Which of 13 sheets that contain sulfur has an electron affinity of 3.523 eV, within 0.070 eV? The electron affinity is calculated with PBE+D3(BJ) in VASP 6.6.1, one candidate at a time.

The band gap of every candidate has been calculated before. These values appear in the table.

```
candidate	form	band gap (eV)
Mo2SeS3	single layer	1.71
ZrHf2Se3S3	single layer	0.66
Zr2Se3S	2 layers	0.34
ZrHf2S6	2 layers	1.07
SnS2	turned 180°, S over a deeper S	1.45
HfTiS4	3 layers	0.26
In2S3	2 layers	0.83
HfS2	3 layers	1.09
ScBiS3	single layer	2.13
ZrHfSn2S8	single layer	1.31
Zr2TiSe3S3	single layer	0.26
ZrS2	turned 180°, S over S	0.95
As2S3	2 layers	1.95
```

Earlier results for sheets that contain sulfur show that a larger band gap mostly goes with a smaller electron affinity. This guides the choice among these candidates. We start with Zr2TiSe3S3, which gives 5.311 eV. Too high. Next comes As2S3, whose band gap is larger at 1.95 eV. Its result is 3.571 eV. Its result lies within the tolerance of the target value, 3.523 eV. This crystal is the one sought.